The task is to find the strain along [0001] under uniaxial stress giving AlBN2 (R3m) a volume per atom of 8.172 Å³, to within 0.006 Å³. Runs are done with PBEsol in VASP. The available settings are limited to -1, -0.5, 0, +0.5 and +1 %.

The first result, at −1 %, is 8.142 Å³.

So far the result is too low, and stretching a crystal usually gives it more volume. The search therefore moves to 0 %, giving 8.196 Å³.

By a straight line through the last two points, the target lies near −0.44 %. At −0.5 %, the closest available, the result is 8.169 Å³.

The result meets the target of 8.172 Å³ within tolerance, and the search is complete.